Task: find the biaxial strain in its plane at which the ionisation energy of GeSnSb4Te8 (single layer) reached 4.86 eV, within 0.01 eV. Calculations were run with SCAN in VASP 6.6.1. Geometry: relaxed with PBEsol prior to the calculations recorded here. Settings available for the runs: 0, +1, +2 and +4 %. Nothing in between could be run.

The series began at 0 %, with a result of 4.71 eV.

The first run had used a setting at one end of the range, and its result was too low. Only settings on one side were left, so +2 % came next. It gave 4.86 eV. This result was close enough to the target of 4.86 eV, within the tolerance, and the search was finished.